### Setting the band gap of AlInO3 (R3m) through the biaxial strain in the (10-10) plane

At which biaxial strain in the (10-10) plane does the band gap of AlInO3 (R3m) reach 3.695 eV, within 0.005 eV? Answered by HSE06@PBE calculations in GPAW. Geometries come from an earlier relaxation with PBE. Settings other than -2.25, -1.5, -0.75 and 0 % cannot be run.

Beginning at 0 %: 3.618 eV. Too low at the first run, which used the outermost setting. The next run therefore uses -1.5 % and gives 3.693 eV. The target of 3.695 eV is met within tolerance, so the search stops here.